## Which of the crystals of the CsCl type that contain palladium has the wanted lattice parameter a

Calculations with r2SCAN in VASP are used, one candidate at a time, to find which of 14 crystals of the CsCl type that contain palladium reaches a lattice parameter a of 3.246 Å, allowing 0.010 Å.

For each candidate, the table gives the mean atomic mass, which is known in advance.

| candidate | mean atomic mass (u) |
|---|---|
| AlPd | 66.70 |
| GaPd | 88.07 |
| PdSi | 67.25 |
| CdPd | 109.41 |
| PdBi | 157.70 |
| PdPt | 150.75 |
| FePd | 81.13 |
| MnPd | 80.68 |
| MgPd | 65.36 |
| BePd | 57.72 |
| ZrPd | 98.82 |
| PdRu | 103.75 |
| TiPd | 77.14 |
| HfPd | 142.46 |

Earlier results for crystals of the CsCl type that contain palladium show that those with a higher mean atomic mass mostly have a larger lattice parameter a, and this guides the choice of candidates.

The crystal GaPd comes first, and its lattice parameter a turns out to be 3.080 Å. As the result is too low, the search moves to a higher mean atomic mass and takes PdRu (103.75 u), which comes out at 3.069 Å. For PdRu the result departed from the target against expectation, showing that the mean atomic mass is only part of the picture. The search carries on from here. To bring the result up, a crystal with a higher mean atomic mass is needed, and HfPd, with a mean atomic mass of 142.46 u, gives 3.305 Å. As the result is too high, the search moves to a lower mean atomic mass and takes CdPd (109.41 u), which comes out at 3.246 Å. The value is close enough to the target of 3.246 Å, so the search ends with this crystal.